Using PBE in VASP 6.6.1, the elastic constant C11 of 12 crystals that contain mercury is calculated one at a time until one comes to 84 GPa, within 2 GPa. Here is the mean nearest-neighbour distance of each candidate, as known from earlier calculations:

| candidate | structure | mean nearest-neighbour distance (Å) |
|---|---|---|
| Cd3HgSeS3 | P3m1 | 2.588 |
| Cd3Hg2Te5 | R3m | 2.871 |
| MgHgS2 | P3m1 | 2.505 |
| KHgCl3 | cubic perovskite | 2.891 |
| RbHgBr3 | cubic perovskite | 3.058 |
| Mg2Hg2SeS3 | P3m1 | 2.527 |
| Be2Hg2SeS3 | P3m1 | 2.294 |
| HgO | zinc blende | 2.299 |
| Mg5HgTe4Se2 | P3m1 | 2.711 |
| HgSe | zinc blende | 2.715 |
| MgHgS2 | R3m | 2.501 |
| Fe3HgC | Pm-3m | 2.127 |

Earlier results for crystals that contain mercury show that those with a larger mean nearest-neighbour distance mostly have a lower elastic constant C11, so I used that to guide the choice.

1. Starting with Cd3Hg2Te5, the result was 55 GPa.
2. That is too low, so the next candidate has a smaller mean nearest-neighbour distance: HgSe, with 2.715 Å. It gave 52 GPa.
3. Here the rule of thumb failed: HgSe moved the result away from the target. Other things besides the mean nearest-neighbour distance play a part, and the search went on. Since the result is below the target, I moved to a smaller mean nearest-neighbour distance and took Mg2Hg2SeS3 (2.527 Å), which gave 75 GPa.
4. The linear estimate from the last two results is a mean nearest-neighbour distance of about 2.453 Å. The remaining candidate nearest to that is MgHgS2 (R3m), at 2.501 Å, and it gave 83 GPa.

Since that is close enough to 84 GPa, this crystal is the one the search was meant to find, and the search ends after four runs.